Calculations with MACE-MPA-0 in MACE are used to find out at which biaxial strain in the (001) plane the strain normal to the plane of Mg4Te2SeS (P-42m) equals 1.3 %, to within 0.1 %. The set of settings for which runs can be carried out is fixed to -1, -0.5, +0.5 and +1 %.

Starting at +1 %, the calculation returns -1.4 %. A result that is too low can be corrected with a known relation, namely that a crystal that is stretched in a plane usually gets thinner across it. Following it, the search continues at -0.5 %, which gives 0.7 %. From the last two runs, a linear estimate puts the target at about -0.93 %. The run is made at -1 %, the nearest available setting, and gives 1.3 %. The search is complete after three runs, because this value is within the tolerance.